Finding the pressure that gives ZnCu2GeSe4 (I-42m) a desired lattice parameter c

The question here is at which pressure the lattice parameter c of ZnCu2GeSe4 (I-42m) reaches 10.905 Å, within 0.010 Å. Calculations with LDA in SIESTA are used to answer it. Calculations are available only at the following settings: 0, 2, 4 and 6 GPa.

At 0 GPa, the first run gives 11.084 Å. With the result too high, we can rely on a simple physical fact: pressure usually shortens the lattice parameters. The setting that this suggests next is 2 GPa, and it gives 10.992 Å. A linear estimate from the last two points puts the target near 3.9 GPa, so we run at 4 GPa, the closest setting, and obtain 10.910 Å. This is within the tolerance, so the search ends here after three runs.